**Finding a crystal with a wanted band gap among crystals of space group R-3m**

The task is to pick from 10 crystals of space group R-3m the one whose band gap is 2.49 eV, to within 0.20 eV. Each candidate in turn is calculated with PBEsol, using the unnamed code.

We already have the mean atomic mass for all candidates. The table lists it.

```
candidate  mean atomic mass (u)
KYO2                         40
W                           184
MgZnO2                       30
Si3Ge                        39
TiAgTe2                     103
SrCl2                        53
I                           127
Se                           79
PbI2                        154
Hf                          178
```

Earlier results on crystals of space group R-3m show mean atomic mass and band gap moving in opposite directions in most cases. So a higher mean atomic mass points to a smaller band gap.

We start with TiAgTe2, which gives 0.00 eV. That is too low. So we take a crystal with a lower mean atomic mass: MgZnO2, at 30 u. It gives 2.58 eV. So this crystal is the one. The search took two runs.